Among 12 crystals of space group P2/m, one is sought whose maximum zone-centre phonon frequency without LO shift equals 348.80 cm⁻¹ within 10.00 cm⁻¹. The candidates are calculated one after the other with MACE-MPA-0 in MACE. Earlier calculations give the following values of volume per atom for the candidates.

```
candidate,volume per atom (Å³)
Co2PdRuSi8,14.262
Mg6SO5,10.892
Ni5Si3Ge2,12.448
NaV2S4,19.098
Al5Hg,17.825
Al6Co2RhRu3,12.997
ZrTiCr2N4,9.692
Co2PtRuSi8,14.333
In2NiAg,20.418
ZrTiV2N4,9.725
CoCu2AuSn4,19.846
TiTaMo2,16.392
```

Among crystals of space group P2/m, the maximum zone-centre phonon frequency without LO shift has in earlier results mostly fallen as the volume per atom rises, and the search is guided accordingly.

The search begins with ZrTiV2N4. Its maximum zone-centre phonon frequency without LO shift is calculated to be 557.16 cm⁻¹. The result lies above the target. The next choice is therefore TiTaMo2, whose volume per atom of 16.392 Å³ is larger. Its result is 241.08 cm⁻¹. The last two results, joined by a straight line, point to a volume per atom of about 14.120 Å³. The nearest candidate left is Co2PdRuSi8 (14.262 Å³), which gives 361.79 cm⁻¹. A straight line through the last two results puts the target at a volume per atom of about 14.491 Å³. Of the crystals left, Co2PtRuSi8 comes nearest, with 14.333 Å³. It gives 356.44 cm⁻¹. This crystal is therefore the one sought, and the search ends.